The task is to find which of 9 crystals that contain antimony has a transverse speed of sound of 2.91 km/s, within 0.03 km/s. The transverse speed of sound is calculated for one candidate at a time with PBE+D3(BJ) in CP2K. For each candidate, the mean nearest-neighbour distance from earlier calculations is given in the following table.

| candidate | structure | mean nearest-neighbour distance (Å) |
|---|---|---|
| AlGaSbAs | Pm | 2.5334 |
| In3SbP2 | Imm2 | 2.6042 |
| Al2SbAs | P-4m2 | 2.5287 |
| Ga2In2Sb3As | R3m | 2.6647 |
| Al2GaSb2As | P3m1 | 2.5633 |
| Al4SbAs2P | Pm | 2.4431 |
| AlGaSbAs | R3m | 2.5220 |
| Al2SbAs | P3m1 | 2.5192 |
| AlGaIn2Sb4 | I-42m | 2.7227 |

Among crystals that contain antimony, a larger mean nearest-neighbour distance has in earlier results mostly gone with a lower transverse speed of sound, and the choice is made accordingly. In3SbP2 is calculated first. Its transverse speed of sound is 2.27 km/s. This is below the target, so a crystal with a smaller mean nearest-neighbour distance is taken next: Al4SbAs2P, with a mean nearest-neighbour distance of 2.4431 Å. It gives 3.32 km/s. The last two results, taken on a straight line, reach the target at a mean nearest-neighbour distance of approximately 2.5060 Å. The candidate closest to this value is Al2SbAs (P3m1) (2.5192 Å), for which the result is 2.90 km/s. The value is within the tolerance of the target, so this is the crystal that was looked for, and three runs were needed.